To find which of 9 crystals that contain gallium reaches a formation energy of −1.896 eV/atom within 0.060 eV/atom, the formation energy is calculated for one candidate after another with PBEsol in the unnamed plane-wave code.

The volume per atom of each candidate is known from previous calculations:

```
candidate        structure  volume per atom (Å³)
AlGaPN                Pmm2                 15.07
Ga2O3                 C2/m                 10.56
ZnAlGaSe4              I-4                 23.55
CaGaN               P4/nmm                 15.52
ZnGaAu        half-Heusler                 18.17
GaGeBiSe4            I-4m2                 24.85
CaGaO               P4/nmm                 16.07
AlGa2Ag3O6            C2/m                 11.59
Ga4In2Sb3As3          P3m1                 27.44
```

Among crystals that contain gallium, a larger volume per atom mostly goes with a higher formation energy, according to earlier results. The search uses this. First calculated: ZnAlGaSe4, at −0.707 eV/atom. Too high. The next choice is AlGaPN, whose volume per atom is smaller at 15.07 Å³. It yields −0.505 eV/atom. The result for AlGaPN lies further from the target, although the volume per atom suggested otherwise. The search continues with this in mind. Since the value is above the target, a candidate with a smaller volume per atom follows: Ga2O3, at 10.56 Å³. Result: −1.933 eV/atom. This is the crystal sought, and the search ends.